Matching a desired density within a set of crystals that contain oxygen

The question here is which of 10 crystals that contain oxygen has a density of 6.711 g/cm³, within 0.080 g/cm³. The density is calculated with MACE-MPA-0 in MACE, one candidate at a time.

We already know the mean atomic mass of every candidate, as the table below shows.

```
candidate              structure  mean atomic mass (u)
Ba3Zr2HfO9                 P-3m1                 61.13
MgZnCdO3                      P1                 41.68
Sr2HfTaO6                   C2/m                 63.07
Ba3Zn3AsPTeO14                P3                 46.33
TaNbO5                      Pmm2                 50.55
SrCaTi2O6                 P4/mmm                 31.94
K2TaRuO6                   Fm-3m                 45.62
LaScO3          cubic perovskite                 46.37
LaNbO4                      P2/c                 49.30
SrTiAl2O6                 P4/mmm                 28.54
```

Since earlier results for crystals that contain oxygen show that a higher mean atomic mass mostly goes with a higher density, this trend serves as a guide in the search.

We begin with Sr2HfTaO6, which gives 7.672 g/cm³. Being above the target, this points to a lower mean atomic mass, so we try TaNbO5 at 50.55 u. It yields 5.815 g/cm³. The value lies below the target, so the next candidate should have a higher mean atomic mass. We choose Ba3Zr2HfO9 (61.13 u) and obtain 6.662 g/cm³. The result agrees with 6.711 g/cm³ within the tolerance, so this is the crystal that was sought.